## Which of the crystals that contain hafnium has the wanted mean nearest-neighbour distance

The mean nearest-neighbour distance of 10 crystals that contain hafnium is not yet known. One with 1.954 Å, within 0.020 Å, is wanted. They are calculated one at a time with PBEsol in VASP 6.6.1. The candidates and their known mean atomic mass are as follows:

| candidate | structure | mean atomic mass (u) |
|---|---|---|
| HfVFe2 | Heusler | 85 |
| HfTiS4 | R-3m | 59 |
| HfTa3CN3 | Amm2 | 97 |
| HfVO4 | P-4m2 | 49 |
| Zr2HfTiN4 | I-4m2 | 58 |
| HfSiC2 | P-4m2 | 58 |
| Zr3HfO8 | P2 | 48 |
| Ba2Zr2Hf3O12 | R-3 | 62 |
| HfGeSn2O8 | I-4m2 | 51 |
| Hf3TiO8 | P-4m2 | 59 |

In crystals that contain hafnium, mean atomic mass and mean nearest-neighbour distance mostly rise together, according to earlier results. So a higher mean atomic mass points to a larger mean nearest-neighbour distance. This guides the choice.

First comes Ba2Zr2Hf3O12, with a mean nearest-neighbour distance of 2.110 Å. This is above the target. A candidate with a lower mean atomic mass is needed, and HfGeSn2O8 (51 u) is chosen. It gives 1.940 Å. This is the crystal sought. The search took two runs.